# Finding a crystal with a given substitution energy among point defects in crystals that contain magnesium

Goal: one of 13 point defects in crystals that contain magnesium with a substitution energy of 6.29 eV, within 0.30 eV. Candidates are calculated singly with r2SCAN in the unnamed plane-wave code.

From earlier calculations I already have the change in volume per atom for every candidate:

```json
[
  {"candidate": "MgGa3Ni4", "crystal structure": "R-3m", "defect": "Al-doped, cell of 32 atoms", "change in volume (%)": -0.17},
  {"candidate": "MgAl2O4", "crystal structure": "Cmcm", "defect": "S-doped, cell of 70 atoms", "change in volume (%)": 2.53},
  {"candidate": "MgO2", "crystal structure": "Pa-3", "defect": "Pb-doped, cell of 48 atoms", "change in volume (%)": 4.12},
  {"candidate": "MgZn4CdO6", "crystal structure": "Cm", "defect": "Al-doped, cell of 24 atoms", "change in volume (%)": -0.23},
  {"candidate": "MgZnSe2", "crystal structure": "R3m", "defect": "Ag-doped, cell of 28 atoms", "change in volume (%)": 1.12},
  {"candidate": "Ba2MgInGe2", "crystal structure": "Pmm2", "defect": "Cd-doped, cell of 24 atoms", "change in volume (%)": -0.20},
  {"candidate": "BaMgAgGe2", "crystal structure": "I-4m2", "defect": "Zn-doped, cell of 45 atoms", "change in volume (%)": 0.14},
  {"candidate": "Mg2GaCuSe4", "crystal structure": "I-42m", "defect": "As-doped, cell of 40 atoms", "change in volume (%)": 0.24},
  {"candidate": "MgHgS2", "crystal structure": "Cm", "defect": "Cd-doped, cell of 32 atoms", "change in volume (%)": 0.75},
  {"candidate": "Mg2ZnCd2S5", "crystal structure": "Imm2", "defect": "Te-doped, cell of 30 atoms", "change in volume (%)": 2.52},
  {"candidate": "MgSe", "crystal structure": "zinc blende", "defect": "W-doped, cell of 54 atoms", "change in volume (%)": -0.02},
  {"candidate": "MgSiO3", "crystal structure": "Pnma", "defect": "Se-doped, cell of 40 atoms", "change in volume (%)": 6.40},
  {"candidate": "MgCr2O4", "crystal structure": "I4_1/amd", "defect": "Cl-doped, cell of 28 atoms", "change in volume (%)": 4.11}
]
```

The choice follows what earlier results show for point defects in crystals that contain magnesium, namely that the substitution energy tends to rise with the change in volume per atom.

The search begins with As-doped Mg2GaCuSe4. Its substitution energy is 2.07 eV. Below the target. A crystal with a larger change in volume per atom comes next, S-doped MgAl2O4 with 2.53 %, giving 6.17 eV. That matches the target of 6.29 eV within the tolerance, and I stop after two runs.